The question was which of 11 crystals of space group R-3m that contain sulfur came to a maximum atomic spin moment of 2.7 μB, within 0.1 μB. Candidates were calculated one after the other with PBEsol in GPAW 26.7.0. The mean nearest-neighbour distance of each candidate was already known from earlier calculations:

| candidate | mean nearest-neighbour distance (Å) |
|---|---|
| TaVS2 | 2.47 |
| KCrS2 | 2.58 |
| Mn2TeS | 2.53 |
| Co3PtSiS2 | 2.26 |
| InCo3BiS2 | 2.31 |
| NaCrS2 | 2.51 |
| MnCoS2 | 2.35 |
| Co3Pb2S2 | 2.31 |
| MnS | 2.52 |
| ScMn3S4 | 2.54 |
| Co3Ge2S2 | 2.24 |

For crystals of space group R-3m that contain sulfur, earlier results showed mean nearest-neighbour distance and maximum atomic spin moment rising together: where the mean nearest-neighbour distance was larger, the maximum atomic spin moment was mostly larger as well. The candidates were chosen accordingly.

A first calculation on InCo3BiS2 gave a maximum atomic spin moment of 0.3 μB. Too low, so a crystal with a larger mean nearest-neighbour distance was taken next: TaVS2 (mean nearest-neighbour distance 2.47 Å). It gave 0.3 μB. Since the value was too low, the next candidate needed a larger mean nearest-neighbour distance. KCrS2, at 2.58 Å, was run and gave 2.7 μB. Its result lay within the tolerance, so this was the crystal looked for. The search ended after three runs.